Selecting from crystals of space group I-4m2 by maximum zone-centre phonon frequency without LO shift

Using VASP with PBE, the workflow calculates the maximum zone-centre phonon frequency without LO shift of 9 crystals of space group I-4m2 one by one until it finds a value of 273 cm⁻¹, within 20 cm⁻¹. For each candidate, the volume per atom is known from previous calculations. The values are as follows.

\begin{tabular}{lr}
\hline
candidate & volume per atom (Å³) \\
\hline
GaIn2As2N & 22.62 \\
Y2ScInN4 & 13.59 \\
LaTaO4 & 16.46 \\
ZrPtRuSi2 & 15.79 \\
Zn4CdS5 & 21.27 \\
Li2LuInO4 & 11.60 \\
Zn2HgTe2Se & 29.68 \\
LaTaSi2O8 & 12.08 \\
RbCd2AsS & 33.20 \\
\hline
\end{tabular}

In earlier results for crystals of space group I-4m2, crystals whose volume per atom is larger mostly have a maximum zone-centre phonon frequency without LO shift that is lower, which serves as a guide for the selection.

Starting the search, LaTaSi2O8 is calculated first and gives 1008 cm⁻¹. Since the result lies above the target, a crystal with a larger volume per atom is taken next: RbCd2AsS, at 33.20 Å³, which gives 284 cm⁻¹. This crystal satisfies the target within the tolerance, which ends the search after two runs.